MoSi2 (I4/mmm): biaxial strain in the (001) plane needed for a chosen strain normal to the plane

For MoSi2 (I4/mmm), the biaxial strain in the (001) plane is varied until the strain normal to the plane is 0.484 % within 0.100 %. Each run is a PET-OMat-S calculation in UPET 0.3.1. Runs are possible only at -2.4, -1.2, +1.2 and +2.4 %.

A first calculation at +2.4 % yields -0.835 %. Next run: +1.2 %, chosen because the value is too low and a crystal that is stretched in a plane usually gets thinner across it. It gives -0.464 %.

By a straight line through the last two points, the target lies at about -1.9 %. The run at -2.4 %, the closest setting available, gives 1.136 %. Drawing a straight line through the last two results puts the target near -0.9 %. Next run at -1.2 %, the nearest available, gives 0.529 %. This is within the tolerance, so the search ends.